### Finding a crystal with a specified mean nearest-neighbour distance among crystals that contain indium

The goal is a crystal with a mean nearest-neighbour distance of 2.872 Å, within 0.030 Å. The candidates are 11 crystals that contain indium. We compute them one after another with PET-MAD-S 1.6 in UPET.

For guidance, the known mean atomic mass of each candidate appears below.

| candidate | mean atomic mass (u) |
|---|---|
| Li3In2Bi2 (C2/m) | 95 |
| GaIn3SbP3 (Pm) | 79 |
| AlInTe2 (I4/mcm) | 99 |
| Al3In5N8 (P3m1) | 48 |
| GaInAsP (Cm) | 73 |
| Al3Ga2InAs6 (Cm) | 65 |
| RbIn2Au4 (I4/mcm) | 158 |
| GaIn2N3 (P3m1) | 57 |
| Ga4In6SbAs3P6 (Pm) | 75 |
| InCu4Ge (P-6m2) | 74 |
| Y2AlIn3N6 (Amm2) | 53 |

Among crystals that contain indium, those with a higher mean atomic mass mostly have a larger mean nearest-neighbour distance, according to earlier results. The search uses this trend. Al3Ga2InAs6 is calculated first. The result is 2.465 Å. Since the value is below the target, we try AlInTe2, with a higher mean atomic mass of 99 u. This gives 2.823 Å. The result undershoots. A higher mean atomic mass should help, so we take RbIn2Au4 (158 u). It returns 2.866 Å. It matches 2.872 Å within the tolerance. The search ends after three runs.